**Determination of the thickness of a hydrogen-capped film with (110) faces at which SnC (zinc blende) attains a specified ionisation energy**

Calculations with PBE in GPAW are carried out at several values of the thickness of a hydrogen-capped film with (110) faces until the ionisation energy of SnC (zinc blende) lies within 0.02 eV of 4.63 eV. The geometries were taken from an earlier relaxation with PBEsol. Only the settings 3.6, 5.3, 7.1 and 8.9 Å may be used for the runs.

The initial run is made at 3.6 Å and gives 4.91 eV. At the extreme setting used first, the value was too high. This leaves only the settings on one side to be tried. The run at 5.3 Å gives 4.62 eV. The result meets the target within the tolerance, and the search stops here, after two runs.